Runs with r2SCAN in the unnamed plane-wave code determine at which isotropic strain the shortest interatomic distance of CsPbI3 (cubic perovskite) comes to 3.15 Å, within 0.01 Å. Calculations are available only at -4.98, -3.09, -2.87, -0.44 and 0 %.

The run at 0 % comes first and gives 3.17 Å. The value so far is too high. Since stretching the lattice lengthens the bonds, the next setting is -2.87 %, which gives 3.08 Å. By linear estimate from the last two runs, the target lies at about -0.64 %. The run at -0.44 %, the nearest setting available, gives 3.15 Å. With the target of 3.15 Å met within tolerance, no further run is needed. The search took three runs.